**Setting pressure to obtain a target lattice parameter a for Pt2Si (I4/mmm)**

This search looked for the pressure that brought the lattice parameter a of Pt2Si (I4/mmm) to 3.9413 Å, with a tolerance of 0.0010 Å, using r2SCAN in the unnamed code. The workflow allowed runs at 0, 1.5, 3 and 6 GPa and at no other settings.

A first calculation was made at 3 GPa. The result was 3.9281 Å. At this point the result was too low. It is known that pressure usually shortens the lattice parameters. The search therefore moved to 0 GPa, which gave 3.9418 Å.

The tolerance was met at this point, and the search ended. By interpolation, 3.9413 Å exactly would lie at about 0.11 GPa.